### Search over biaxial strain in the (100) plane for the density of Co2NiPt (Amm2)

At which biaxial strain in the (100) plane does the density of Co2NiPt (Amm2) reach 13.32 g/cm³, within 0.06 g/cm³? Calculations with SevenNet-l3i5 in SevenNet answer this. Values are available at -4.5, -3, -1.5 and 0 %. Other settings have no entries.

We start at -1.5 %. This gives 12.93 g/cm³. The value so far is too low. Since stretching a crystal usually lowers its density, the next run uses -3 %. It gives 13.20 g/cm³.

This is closer, but not close enough. We go further, to -4.5 %. The result is 13.50 g/cm³. There is no setting within the tolerance. The target, 13.32 g/cm³, lies between the results for -4.5 % and -3 %. No other setting falls between these two. Of the two, -3 % is closer, with 13.20 g/cm³. A linear estimate for the target is about -3.6 %.